# Which biaxial strain in the (001) plane gives In2Cd3GeO8 (Cm) the wanted band gap

Calculations with PBE in GPAW 26.7.0 determine at which biaxial strain in the (001) plane the band gap of In2Cd3GeO8 (Cm) reaches 0.176 eV, to within 0.008 eV. Calculations are available only at 0, +0.75, +1.5 and +2.25 %.

The first run, at +0.75 %, gives 0.294 eV.

This is too high, and a single run does not show which way to go. A second run at 0 % gives 0.343 eV.

A straight line through the last two runs reaches the target at about +2.56 %. The nearest available setting, +2.25 %, gives 0.174 eV.

This is within the tolerance, so the search ends.